We want to find the biaxial strain in the (001) plane at which AlAs (zinc blende) has a longitudinal speed of sound of 5.90 km/s, give or take 0.01 km/s. To find it, we run PBEsol in Quantum ESPRESSO. The set of possible runs is limited to -2.25, -1.5, -0.75 and 0 %.

So first we try -1.5 %. That gives 5.87 km/s. We're below the target, and from one run we can't see which way to go. The next run, at 0 %, gives 5.81 km/s.

A linear estimate from the last two points puts the target near -2.25 %. So we go to -2.25 %, the closest available setting, and get 5.90 km/s. This is close enough to the target of 5.90 km/s, and we can stop.